Search over 8 crystals of space group Pmm2 that contain sulfur for a band gap of 1.101 eV, within 0.040 eV. Method: SCAN. Program: VASP. One candidate per run. Relaxation of the structures was done earlier, with r2SCAN. The mean atomic mass of each candidate is already known:

```
candidate  mean atomic mass (u)
KScTeS                       61
KInTeS                       78
ZnHgTeS                     106
KAlTeS                       56
HgPbTeS                     142
HgSnTeS                     120
CdHgTeS                     118
Zr3TiS8                      48
```

For crystals of space group Pmm2 that contain sulfur, earlier results indicate that the band gap is mostly smaller where the mean atomic mass is higher. The search uses this to decide which candidate to try.

Run 1 is HgPbTeS. Its band gap comes out as 0.000 eV. This is too low. The next candidate is KInTeS, whose mean atomic mass is lower, at 78 u. It gives 0.174 eV. The result is below the target. Zr3TiS8 has a lower mean atomic mass (48 u) and is tried next. It gives 1.120 eV. This crystal meets the target. Done.